For MoSe2 (R3m), the share of Se replaced by S that brings the lattice parameter a to 5.4988 Å within 0.0100 Å was sought through calculations with LDA in CP2K. The settings available for the runs are limited to 0, 16.7, 66.7, 83.3 and 100 %.

At 83.3 %, the first calculation yielded 5.4667 Å.

As the value was too low and the direction of change was not yet known, a second run was made at 16.7 %. It gave 5.6197 Å.

A linear estimate from the last two runs places the target near 69 %. The run was made at 66.7 %, the closest setting available, and gave 5.5019 Å.

As this falls within the tolerance, no further settings were examined.